### Finding the strain along [100] under uniaxial stress that gives NbW2Si6 (C222) the wanted volume per atom

Here the target is a volume per atom of 13.81 Å³ for NbW2Si6 (C222), within 0.01 Å³, and the quantity we vary is the strain along [100] under uniaxial stress. Calculations are done with PBEsol in the unnamed code. Keep in mind that calculations are available only at 0, +1, +2 and +3 %, so the answer has to be one of these settings.

The first run, at 0 %, gives 13.62 Å³. So far the result is too low. Recall that stretching a crystal usually gives it more volume. Following that, we try +2 % next and obtain 13.81 Å³. This meets the target of 13.81 Å³ within the tolerance, so no further runs are needed.